Control of strain normal to the plane in Co2SbAsS2 (P2_1) by biaxial strain in the (001) plane

This study identifies, by calculation, the biaxial strain in the (001) plane required for the strain normal to the plane of Co2SbAsS2 (P2_1) to equal 0.64 % within 0.06 %. All runs use PBE as implemented in VASP. The search is restricted to the discrete settings -1.6, -0.8, +0.8 and +1.6 %.

Starting at +1.6 %, we obtain -0.55 %. The present value is too low. Because a crystal that is stretched in a plane usually gets thinner across it, the appropriate next setting is -0.8 %, and this yields 0.30 %. A linear estimate based on the last two runs places the target near -1.76 %. The closest setting available is -1.6 %, which yields 0.61 %. As this matches 0.64 % within the tolerance, the procedure is complete after three runs.